Na3Sb (P6_3/mmc): determination of the pressure that yields a target lattice parameter a

For Na3Sb (P6_3/mmc), the pressure is varied until the lattice parameter a comes within 0.007 Å of 5.328 Å, with each setting calculated in the chgnet package at the CHGNet 0.3.0 level. Runs are possible at the following settings only: 0, 0.5, 1 and 1.5 GPa.

A first calculation at 1.5 GPa yields 5.247 Å. The value obtained so far is too low. Since pressure usually shortens the lattice parameters, the next run is made with 1 GPa, which gives 5.288 Å.

From a linear estimate based on the last two results, the target is expected near 0.51 GPa. The closest setting that can be used is 0.5 GPa, where 5.333 Å is obtained. This result is accepted as within the tolerance, and the search is concluded.